It is to be determined at which strain along [110] under uniaxial stress the density of SrZrO3 (I4/mcm) reaches 5.38 g/cm³, within 0.01 g/cm³. This is answered by calculations with PBE in the unnamed plane-wave code. Calculations can be performed only at -3, -2, -1 and 0 %.

A first calculation at -1 % yields 5.35 g/cm³. So far the result is too low. It is known that stretching a crystal usually lowers its density. The search is therefore moved to -3 %, and 5.42 g/cm³ is obtained. From a linear estimate based on the last two results, the target is expected near -1.9 %. The closest setting that can be used is -2 %, where 5.38 g/cm³ is obtained. The search therefore ends, the target of 5.38 g/cm³ having been reached within the tolerance after three runs.

The table below lists each run described above, in the order of execution.

```
strain (%)  density (g/cm³)
-1                     5.35
-3                     5.42
-2                     5.38
```